**Screening crystals of space group I-42d for a target band gap**

The task is to find a crystal with a band gap of 4.18 eV among 8 crystals of space group I-42d. A result within 0.10 eV counts. We run GAM in VASP 6.6.1, one candidate at a time.

Each candidate's mean nearest-neighbour distance is known from earlier calculations. The table lists them.

| candidate | mean nearest-neighbour distance (Å) |
|---|---|
| MgSiN2 | 1.841 |
| CO2 | 1.391 |
| Ga2SiS | 2.434 |
| MgSiP2 | 2.316 |
| BeSiN2 | 1.757 |
| ZnGeP2 | 2.356 |
| MgPbP2 | 2.577 |
| SiSn3 | 2.812 |

Here a rule from crystals of space group I-42d helps. As the mean nearest-neighbour distance goes up, the band gap mostly goes down in these crystals. We choose accordingly.

Our first calculation is for ZnGeP2. It gives 1.61 eV. Since the value is too low, a crystal with a smaller mean nearest-neighbour distance is chosen next. This is MgSiN2, with 1.841 Å, and it gives 3.77 eV. Draw a straight line through the last two results. It puts the target at a mean nearest-neighbour distance of about 1.743 Å. Of the candidates left, BeSiN2 comes nearest, at 1.757 Å. It gives 4.13 eV. This crystal is the one we were looking for.